# Volume per atom of Ca2TaBiO6 (I4/m) as a function of pressure, and where it meets the target

For Ca2TaBiO6 (I4/m), the aim is to find the pressure at which the volume per atom becomes 13.9 Å³, within 0.1 Å³. This was done with PBE, using VASP. I should say that runs are possible at 0, 2.5, 5 and 10 GPa and at nothing in between.

At 0 GPa, the first calculation gave 14.5 Å³.
Up to now the value is too high. It is known that pressure lowers the volume per atom. Following that, the search moves on to 2.5 GPa, where the result is 14.2 Å³.
A linear estimate from the last two runs gives about 5.0 GPa. The next run was therefore at 5 GPa, the nearest available setting, with a result of 13.9 Å³.
That meets the target within the tolerance, so there was no need to go further. In all, the search used three runs.